### The biaxial strain in its plane that gives MnBiSbTe4 (single layer) a chosen band gap

At which biaxial strain in its plane does the band gap of MnBiSbTe4 (single layer) reach 0.481 eV? A deviation of 0.010 eV is allowed. The runs use PBE in VASP 6.6.1. The settings at which a calculation may be performed are restricted to 0, +1.2, +2.4 and +3.6 %.

At 0 %, the first run yields 0.560 eV. The first value was too high. It came from a setting at the end of the range. Every other setting lies on the same side. We try +2.4 % and get 0.400 eV. Draw a straight line through the last two results. It meets the target near +1.2 %. The closest setting is +1.2 %, which gives 0.480 eV. The target is met within the tolerance. That ends the search after three runs.